Searching among crystals that contain palladium for a chosen Debye temperature

Which of 11 crystals that contain palladium has a Debye temperature of 263.39 K, within 6.00 K? To answer this, PBEsol calculations are run in VASP 6.6.1 on one candidate after another.

The mean atomic mass of every candidate is already known and is listed in the following table.

| candidate | mean atomic mass (u) |
|---|---|
| Na2PdC2 (P-3m1) | 35.3 |
| CoNiPd (I4mm) | 74.7 |
| V3Pd2 (I4/mmm) | 73.1 |
| ZrPd2Si2 (I4/mmm) | 72.0 |
| Ag3Pd (P-6m2) | 107.5 |
| NiPd (P-3m1) | 82.6 |
| Ag2AuPd (P-6m2) | 129.8 |
| Cu3Pd3Sn2 (P-6m2) | 93.4 |
| Ti4PdPt3Sn4 (P-43m) | 113.2 |
| PdGe2 (fluorite) | 83.9 |
| ScPdSb (half-Heusler) | 91.0 |

Earlier results for crystals that contain palladium indicate that a higher mean atomic mass mostly goes together with a lower Debye temperature. The choice of candidates was based on this.

The first calculation is made for ScPdSb and gives 320.97 K. This is too high, so a crystal with a higher mean atomic mass is tried next: Ag3Pd, whose mean atomic mass is 107.5 u. It gives 263.99 K. The result agrees with the target of 263.39 K within the tolerance, and the search among the crystals ends here.